The task is to find the biaxial strain in the (0001) plane at which GaInS2 (R3m) has a mean nearest-neighbour distance of 2.4693 Å, within 0.0020 Å, using MACE-MPA-0+D3(BJ) calculations in MACE. Runs are possible at -2, -1, 0, +1 and +2 %, and at no other settings.

The search opens at 0 %, with a result of 2.4489 Å.

The result so far is too low, and physics points the way: stretching a crystal usually moves its atoms apart. Moving accordingly to +1 % gives 2.4586 Å.

Going by a straight line through the last two runs, the target should be near +2.1 %. The nearest setting, +2 %, produces 2.4685 Å.

Close enough: the search is complete.